Finding the biaxial strain in the (100) plane that gives CuAgS (P4/nmm) a set density

Using PBEsol in VASP, we searched for the biaxial strain in the (100) plane giving a density of 7.29 g/cm³ for CuAgS (P4/nmm), to within 0.01 g/cm³. The search was limited to the settings for which runs were possible, namely 0, +1.2, +2.4 and +3.6 %.

The search began at 0 %, with a result of 7.37 g/cm³. The result so far was too high. It is known that stretching a crystal usually lowers its density, so +1.2 % was chosen next and gave 7.31 g/cm³.

The change was in the right direction but too small, so we went on to +2.4 %, which gave 7.26 g/cm³. No available setting reached the target of 7.29 g/cm³ within the tolerance. It lay between the results for the neighbouring settings +1.2 % and +2.4 %, of which +1.2 % was closer at 7.31 g/cm³. Drawing a straight line between the two gave about +1.7 %.